For Co2RuSi6 (P-3m1), we want the pressure that gives a density of 5.80 g/cm³ within 0.03 g/cm³. Calculations with PBE in Quantum ESPRESSO 7.5 settle this. The set of possible settings is limited to 0, 5, 10 and 20 GPa.

We start at 0 GPa and obtain 5.27 g/cm³.

So far the result is too low, and pressure raises the density. That points to 5 GPa as the next setting. It gives 5.41 g/cm³.

A straight line through the last two runs reaches the target at about 18.9 GPa. The nearest available setting is 20 GPa, which gives 5.78 g/cm³.

The result lies within the tolerance, and the search is done after three runs.